# Finding a crystal with a given mean nearest-neighbour distance among crystals of space group R-3m

Calculations with PBE in VASP were used to find, among 14 crystals of space group R-3m, one whose mean nearest-neighbour distance is 2.73 Å, within 0.03 Å. One candidate was calculated at a time.

The mean atomic mass is already known for every candidate and is listed below:

| candidate | mean atomic mass (u) |
|---|---|
| HfVGe2 | 94 |
| GaInN2 | 53 |
| In2SbN | 91 |
| NaCrSe2 | 58 |
| Co2Cu3O5 | 39 |
| EuZnS2 | 70 |
| TiV | 49 |
| Sn8Sb4BrCl3 | 101 |
| Mg6ZnS7 | 31 |
| ZrCr3N4 | 38 |
| CrMoC2 | 43 |
| Mg2PBr | 40 |
| TiMn2B6 | 25 |
| CaGe2 | 62 |

The candidates were chosen with the help of earlier results for crystals of space group R-3m, in which a higher mean atomic mass mostly goes together with a larger mean nearest-neighbour distance. First, NaCrSe2 was calculated, with a result of 2.68 Å. To bring the result up, CaGe2 was taken next, as its mean atomic mass of 62 u is higher. It gave 2.73 Å. The target of 2.73 Å is met within the tolerance, so this crystal is the one that was sought.